The task is to find the pressure at which TiWO4 (Pmn2_1) has a lattice parameter a of 2.8496 Å, within 0.0010 Å. The calculations are carried out with vdW-DF-cx in SIESTA. Calculations can only be run at the following settings: 0, 2, 4, 6 and 8 GPa.

The first calculation is made at 6 GPa and gives 2.8288 Å. The current value is too low, and pressure usually shortens the lattice parameters. This points towards 4 GPa, where the result is 2.8357 Å.

A straight line through the last two runs reaches the target at about 0.0 GPa. The nearest available setting is 0 GPa, which gives 2.8497 Å. This is within the tolerance, so the search stops here.

The runs discussed so far are summarised below, in the order in which they were performed.

| pressure (GPa) | a (Å) |
|---|---|
| 6 | 2.8288 |
| 4 | 2.8357 |
| 0 | 2.8497 |